We search for the biaxial strain in the (001) plane that brings the density of SiGe2C (P-4m2) to 4.408 g/cm³, with a tolerance of 0.010 g/cm³. Each run uses PBE in VASP. Only the settings -2, -1, 0, +1 and +2 % are available for runs.

A first run at 0 % returns 4.523 g/cm³. So far the result is too high. We know that stretching a crystal usually lowers its density. This points to +2 % as the next setting, which gives 4.406 g/cm³. This meets the target of 4.408 g/cm³ within the tolerance, and the search stops. Between the runs, the value of 4.408 g/cm³ itself is reached at roughly +1.97 %.